For WMoO6 (P4/nmm), the biaxial strain in the (001) plane is sought at which the mean nearest-neighbour distance equals 1.835 Å to within 0.001 Å. The runs use SevenNet-l3i5 in SevenNet 0.13.0. Calculations can be done at -1, -0.5, 0, +0.5 and +1 % and at no other setting.

The first value, obtained at +1 %, is 1.859 Å. It is known that stretching a crystal usually moves its atoms apart. With the current value too high, the search continues at 0 %, which yields 1.847 Å.

A linear estimate from the last two runs puts the target at about -1.00 %. The nearest available setting, -1 %, gives 1.835 Å. This agrees with 1.835 Å to within the tolerance, and the search is complete.